Finding a crystal with a given density of states near the Fermi level among crystals that contain indium

The task: find one of 9 crystals that contain indium whose density of states near the Fermi level is 0.381 states/eV per atom, within 0.010 states/eV per atom. We calculate candidates one by one with PBE in Elk. All structures are first relaxed with LDA. Only then do we compute the values.

We already know the mean atomic mass for each candidate:

| candidate | mean atomic mass (u) |
|---|---|
| InAuPd2 (Heusler) | 131.2 |
| In2SbP (P3m1) | 95.6 |
| InAgO (P4/mmm) | 79.6 |
| MgIn3 (Cu3Au type) | 92.2 |
| LuIn3 (Cu3Au type) | 129.9 |
| NaInO (P4/mmm) | 51.3 |
| LaIn3 (Cu3Au type) | 120.8 |
| LiInO (P4/mmm) | 45.9 |
| InAuO (P4/mmm) | 109.3 |

We draw on earlier results for crystals that contain indium. In these, a higher mean atomic mass mostly means a higher density of states near the Fermi level. That steers the choice. The search begins with LuIn3, at a density of states near the Fermi level of 0.430 states/eV per atom. We need a lower value, so we move to a lower mean atomic mass. LaIn3 has 120.8 u and gives 0.529 states/eV per atom. Here the guide does not hold. LaIn3 moves away from the target, so the mean atomic mass is not the whole story. We go on. We need a lower value, so we move to a lower mean atomic mass. MgIn3 has 92.2 u and gives 0.375 states/eV per atom. That matches the target of 0.381 states/eV per atom, and we stop here after three runs.